Target: a band gap of 3.106 eV, tolerance 0.060 eV, among 11 crystals that contain arsenic. The calculations use r2SCAN in VASP and treat one candidate at a time. The crystal structures come from an earlier relaxation with LDA. Already known for each candidate is the mean atomic mass, listed here:

<table>
<tr><th>candidate</th><th>structure</th><th>mean atomic mass (u)</th></tr>
<tr><td>Ga6Sb5As</td><td>P3m1</td><td>91.8</td></tr>
<tr><td>Cs2YAsSe</td><td>P-6m2</td><td>101.7</td></tr>
<tr><td>VCd2AsO7</td><td>C2/m</td><td>42.1</td></tr>
<tr><td>NiAs2</td><td>C2/c</td><td>69.5</td></tr>
<tr><td>In3As2P</td><td>Imm2</td><td>87.5</td></tr>
<tr><td>AlGaSbAs</td><td>P3m1</td><td>73.3</td></tr>
<tr><td>Ga5SbAs2P2</td><td>R3m</td><td>68.2</td></tr>
<tr><td>CsSn4As3</td><td>P4/mmm</td><td>104.1</td></tr>
<tr><td>YAlAsP</td><td>R3m</td><td>55.4</td></tr>
<tr><td>Al4GaIn3As8</td><td>Amm2</td><td>70.1</td></tr>
<tr><td>PdAs2</td><td>Pa-3</td><td>85.4</td></tr>
</table>

The choice follows a trend seen in earlier results for crystals that contain arsenic. Those with a higher mean atomic mass mostly have a smaller band gap.

The first calculation treats PdAs2 and yields 0.000 eV. The result falls short of the target. We move to a lower mean atomic mass and pick VCd2AsO7 (42.1 u), which gives 3.085 eV. The value falls within the tolerance, which makes this the crystal the search looks for.